The aim was to find which of 10 crystals of space group Imm2 had a formation energy of -3.325 eV/atom, within 0.050 eV/atom. The formation energy was calculated for one candidate at a time with r2SCAN in VASP. For each candidate, the volume per atom from earlier calculations is given here.

| candidate | volume per atom (Å³) |
|---|---|
| BiSbTe2Se | 31.21 |
| Ta4Si7Ge | 14.72 |
| In2SeS2 | 27.76 |
| Ga2BP3 | 17.04 |
| Al4B4SbAsP6 | 17.00 |
| Hf3Nb2C2N3 | 11.50 |
| LaTiAl2O6 | 10.19 |
| Hg2SiH2O5 | 14.41 |
| In3SbAs2 | 30.65 |
| NbMo | 16.70 |

In earlier results for crystals of space group Imm2, those with a larger volume per atom mostly also had a higher formation energy, and this trend guided the search.

NbMo was taken as the first candidate. Its formation energy was -0.107 eV/atom. The result was above the target, and the next candidate was chosen with a smaller volume per atom. This was LaTiAl2O6 (10.19 Å³), which gave -3.330 eV/atom. This was the crystal that had been looked for, and the search ended after two runs.